This section searches for the pressure at which CuRh (Cmmm) has a mean nearest-neighbour distance of 2.5533 Å, within 0.0030 Å. The runs use PET-MAD-S 1.6 in UPET 0.3.1. Results are available for 0, 3, 6 and 12 GPa, and nowhere in between.

A first calculation at 0 GPa yields 2.5673 Å. It is known that pressure usually brings the atoms closer together. With the current value too high, the next setting is 6 GPa, and it gives 2.5393 Å. Drawing a straight line through the last two results puts the target near 3.0 GPa. The closest setting on offer, 3 GPa, gives 2.5526 Å. Since this lies within the tolerance of the target, no further runs are needed.

All runs from the description above are collected here in the order of execution.

| pressure (GPa) | mean nearest-neighbour distance (Å) |
|---|---|
| 0 | 2.5673 |
| 6 | 2.5393 |
| 3 | 2.5526 |